# Finding the share of P replaced by As that gives Fe2P (P-62m) a chosen lattice parameter a

The task here is to find the share of P replaced by As that brings the lattice parameter a of Fe2P (P-62m) to 5.974 Å, with a tolerance of 0.005 Å. The answer comes from calculations with PBE using GPAW 26.7.0. Calculations are available only at the following settings: 0, 33.3, 66.7 and 100 %.

Our starting point is 0 %, which gives 5.829 Å.

Since the first run already sat at one end of the range of settings and its value was too low, the remaining candidates all lie on one side of it. Of these, 33.3 % comes next, and it gives 5.963 Å.

Since the last step helped but did not go far enough, the next run is at 100 %. It gives 6.082 Å.

One of the runs at 33.3 % and 100 % is above the target and the other below, so 66.7 %, between them, comes next. It gives 5.987 Å.

Neither 33.3 % nor 66.7 % reaches 5.974 Å within the tolerance, although the target lies between their results and no setting lies between them. We therefore report 33.3 %, with 5.963 Å, as the closest. Linear interpolation suggests the target would be met at about 49 %.